This entry records a search for the thickness of a hydrogen-capped film with (110) faces at which SiGe (zinc blende) attains a band gap of 1.154 eV to within 0.030 eV, using PBE in CP2K. Calculations for this entry are available only at 6, 7.9, 9.9 and 11.9 Å.

The search begins at 6 Å, where the result is 1.671 eV. Too high at the extreme setting, so the next run moves inward. At 7.9 Å the result is 1.396 eV. The last step went the right way but not far enough, so the next run is at 9.9 Å, further on, and gives 1.244 eV. Since the target has not yet been reached, the search continues in the same direction to 11.9 Å, where the result is 1.153 eV. With this the result falls inside the tolerance, so no further runs are needed.